**On the pressure at which NiSi3P4 (I-42m) attains a prescribed mean nearest-neighbour distance**

The question is at which pressure the mean nearest-neighbour distance of NiSi3P4 (I-42m) reaches 2.203 Å, to within 0.002 Å. Calculations with GPAW at the PBE level are used to answer it. Calculations are, however, available only at 0, 2, 4 and 6 GPa, so the answer must be drawn from these settings alone.

Starting at 0 GPa, one obtains 2.215 Å. It is known that pressure usually brings the atoms closer together. As the result obtained so far is too high, the search moves accordingly to 4 GPa, where the value is 2.190 Å. Drawing a straight line through the two most recent results, one expects the target at roughly 1.9 GPa. At 2 GPa, the nearest available setting, the value is 2.202 Å. The result lies within the tolerance, so no further runs are needed.